**Finding the pressure that gives ScNi (CsCl type) a desired Fermi velocity**

We ask at which pressure the Fermi velocity of ScNi (CsCl type) reaches 6.42 ×10⁵ m/s, within 0.01 ×10⁵ m/s, and answer this with PBEsol calculations in VASP 6.6.1. Runs are available at 0, 4, 8 and 12 GPa and at no other settings.

Our first calculation was done at 0 GPa. It yields 6.18 ×10⁵ m/s. Because the first run was already at a limit of the range and came out too low, the remaining choices all fall on one side. 8 GPa was next in line and produced 6.36 ×10⁵ m/s. Following a straight line through the two most recent runs, we expect the target around 10.7 GPa. At 12 GPa, the nearest available setting, we obtain 6.43 ×10⁵ m/s. This meets the target of 6.42 ×10⁵ m/s within the tolerance, which concludes the search.